# Screening crystals of four elements for one particular transverse speed of sound

Which of 11 crystals of four elements has a transverse speed of sound of 1.63 km/s, within 0.09 km/s? The transverse speed of sound is calculated with MACE-MPA-0 in MACE, one candidate at a time.

The mean atomic mass of each candidate is known in advance, as the table shows:

| candidate | structure | mean atomic mass (u) |
|---|---|---|
| ZrHfMo2N4 | P4/mmm | 64.7 |
| HfSiCN | P4/mmm | 58.1 |
| NbAg3Te3Se | Ima2 | 109.8 |
| BaCuAgO2 | C2/c | 68.1 |
| ZnCd2HgSe4 | Pm | 100.8 |
| LiAgB2Se4 | I-4 | 56.5 |
| GaIn2AsP2 | Imm2 | 72.7 |
| TaAlPb2O6 | P4/mmm | 71.8 |
| TaCrMo2N4 | P-6m2 | 60.1 |
| Ca2HfGeO6 | Fm-3m | 42.7 |
| Sr2VAsO6 | P4/mmm | 39.7 |

Past calculations on crystals of four elements point to a trend. A higher mean atomic mass mostly comes with a lower transverse speed of sound. This guides the choice of candidates. We start with ZrHfMo2N4. The calculation gives 3.05 km/s. The result is too high. The next pick is ZnCd2HgSe4, with a higher mean atomic mass of 100.8 u. It returns 1.61 km/s. This crystal matches 1.63 km/s closely enough. The search is over.